The task is to find the biaxial strain in the (0001) plane at which the density of Co4Si3Ge (R3) reaches 6.97 g/cm³, within 0.01 g/cm³. This is answered by calculations with GFN1-xTB in tblite. Only the settings 0, +1, +2 and +3 % are available for the runs.

The search begins at +2 %, where the result is 6.91 g/cm³.

The result so far is too low, and since stretching a crystal usually lowers its density, the setting +1 % is the appropriate next step. It gives 6.97 g/cm³.

The target is thus met within the tolerance, and the search concludes after two runs.